The task is to find the uniaxial strain along x that gives Al2CdS4 (I-4) a volume per atom of 21.79 Å³, to within 0.03 Å³. The runs use PBEsol in the unnamed plane-wave code. Calculations are available only at the following settings: -3, -2.25, -1.5, -0.75 and 0 %.

Starting at 0 %, the run gives 22.11 Å³. The value so far is too high. Since stretching a crystal usually gives it more volume, the next run moves to −1.5 %, which gives 21.78 Å³. That falls within the tolerance, which ends the search. It took two runs in total.